### Which of the crystals of space group Ima2 has the wanted mean nearest-neighbour distance

Question: which of 11 crystals of space group Ima2 has a mean nearest-neighbour distance of 2.56 Å, within 0.03 Å? We calculate the mean nearest-neighbour distance with PET-MAD-S 1.6 in UPET 0.3.1, one candidate at a time.

Each candidate with its mean atomic mass, which we already have:

```
candidate  mean atomic mass (u)
GaBP2                      35.6
GaInP2                     61.6
TaWSi                     131.0
B2PN                       16.7
ZrRuSi                     73.5
ZnGeN2                     41.5
GaAlAs2                    61.6
Zn2SeS                     60.4
GaInSb2                   107.0
RbYCdN2                    63.0
Ga2SbP                     73.0
```

Among crystals of space group Ima2, a higher mean atomic mass has mostly gone with a larger mean nearest-neighbour distance in earlier results, so the search uses that.

We start with B2PN, which gives 1.70 Å.

The value falls short. A higher mean atomic mass should help, so TaWSi, at 131.0 u. It gives 2.55 Å.

This is the crystal that was sought, with a value matching 2.56 Å.